The strain along [100] under uniaxial stress is varied until the uniaxial stress of ZrTiSi2 (Pmn2_1) comes to 5.5 GPa, within 0.6 GPa. The runs use PBE in VASP. Runs can only be done at -3, -1.5, +1.5 and +3 %.

The first setting is +1.5 %, and it gives 2.8 GPa. The current result is too low, and more stretching needs more tensile stress. The search therefore continues with +3 %, which gives 5.4 GPa. This is within the tolerance. The search is complete.